Here 10 crystals of space group P3m1 that contain sulfur are screened for a mean nearest-neighbour distance of 2.41 Å, within 0.01 Å. The mean nearest-neighbour distance of each candidate is computed separately with PBE+D3(BJ) in GPAW 26.7.0.

The candidates and their known mean atomic masses are listed below.

```json
[
  {"candidate": "VSn2Se3S3", "mean atomic mass (u)": 69.1},
  {"candidate": "Na2Al2Se3S", "mean atomic mass (u)": 46.1},
  {"candidate": "HfTi2SeS5", "mean atomic mass (u)": 57.1},
  {"candidate": "Zn3SeS2", "mean atomic mass (u)": 56.5},
  {"candidate": "Hf3SeS5", "mean atomic mass (u)": 86.1},
  {"candidate": "ReMo2SeS5", "mean atomic mass (u)": 68.6},
  {"candidate": "Ti3V2Se8S2", "mean atomic mass (u)": 62.8},
  {"candidate": "W2SnS6", "mean atomic mass (u)": 75.4},
  {"candidate": "WMoTe2S2", "mean atomic mass (u)": 99.9},
  {"candidate": "TiW3Se6S2", "mean atomic mass (u)": 94.8}
]
```

The choice of candidates rests on earlier results for crystals of space group P3m1 that contain sulfur. In these, the mean nearest-neighbour distance is mostly larger where the mean atomic mass is higher.

1. Beginning with VSn2Se3S3, the calculated mean nearest-neighbour distance is 2.57 Å.
2. The result is above the target. The next candidate, Na2Al2Se3S, has a lower mean atomic mass of 46.1 u and gives 2.38 Å.
3. Since the result is too low, Zn3SeS2 is chosen next for its higher mean atomic mass of 56.5 u. It yields 2.35 Å.
4. The result for Zn3SeS2 moved away from the target, against the rule of thumb. The mean atomic mass is therefore not all that counts. A result that is too low calls for a higher mean atomic mass. The candidate ReMo2SeS5 has 68.6 u. It yields 2.41 Å.

This crystal is therefore the one that was sought.